For KMgF3 (cubic perovskite), the isotopically pure lattice thermal conductivity at 300 K depends on biaxial strain in the (001) plane. Which value gives 5.3 W/(m K), within 0.1 W/(m K)? PET-OMAD-S calculations in UPET decide. For this search, the available settings are 0, +0.8, +1.6 and +2.4 %. Values in between cannot be calculated.

The first run, at +1.6 %, gives 5.0 W/(m K). The result is too low. One run says nothing about direction. So +2.4 % is tried. The result is 4.7 W/(m K). A straight line through the last two runs reaches the target near +0.80 %. The closest available setting is +0.8 %. It gives 5.3 W/(m K). This is within the tolerance. The search ends.